**Setting biaxial strain in the (001) plane to reach a given mean nearest-neighbour distance in FeSi (P2_13)**

FeSi (P2_13): vary biaxial strain in the (001) plane until the mean nearest-neighbour distance is 2.266 Å (tolerance 0.001 Å). Calculated with PBEsol using VASP. Runs are available only at -0.8, 0, +0.8 and +1.6 %.

Initial setting 0 %, result 2.260 Å.

The result is too low, and stretching a crystal usually moves its atoms apart. That points to +0.8 %, which was run next and gives 2.266 Å. This is within the tolerance around the target of 2.266 Å, so the search ends here after two runs.